This section determines, by calculation with PBEsol in the unnamed code, the pressure that gives AlHO2 (Cmc2_1) a volume per atom of 7.72 Å³ to within 0.04 Å³. At settings other than -2, 0, 0.3, 0.7, 3, 5 and 10 GPa, no runs could be done.

The search begins at 5 GPa, where the result is 7.60 Å³. The current result is too low, and pressure lowers the volume per atom. This fixes the side on which the next setting is chosen. At 0.7 GPa the calculation gives 7.87 Å³. By a linear estimate based on the last two runs, the target lies at about 3.09 GPa. The next run is therefore at 3 GPa, with the result 7.72 Å³. Since this value satisfies the tolerance, the search terminates after three runs.

All runs of this section are collected in the following table in chronological order.

| pressure (GPa) | volume per atom (Å³) |
|---|---|
| 5 | 7.60 |
| 0.7 | 7.87 |
| 3 | 7.72 |